**Searching crystals of space group P1 that contain oxygen for a target Debye temperature**

The target is a Debye temperature of 254.2 K with a tolerance of 10.0 K, among 9 crystals of space group P1 that contain oxygen. Calculations use SevenNet-l3i5+D3(BJ) in SevenNet 0.13.0, one candidate at a time. The candidates and their known mean atomic masses:

\begin{tabular}{lr}
\hline
candidate & mean atomic mass (u) \\
\hline
BaSr3Sn4O8 & 62.7 \\
ZrHf3O8 & 62.9 \\
Si2GeSnO8 & 31.3 \\
Mg3Ti2ZnSi2O12 & 24.1 \\
ZrHf2Si3O12 & 40.2 \\
AlIn3P2O10 & 37.1 \\
Ta6NbSbN8O8 & 64.2 \\
Al3InP2O10 & 26.1 \\
Ba3SrSn4O8 & 68.9 \\
\hline
\end{tabular}

The choice follows a trend from earlier results for crystals of space group P1 that contain oxygen: where the mean atomic mass is higher, the Debye temperature is mostly lower.

AlIn3P2O10 is calculated first and gives 402.8 K. The result lies above the target. A crystal with a higher mean atomic mass comes next, BaSr3Sn4O8 (62.7 u), and gives 256.6 K. This is the crystal the search was looking for. It took two runs.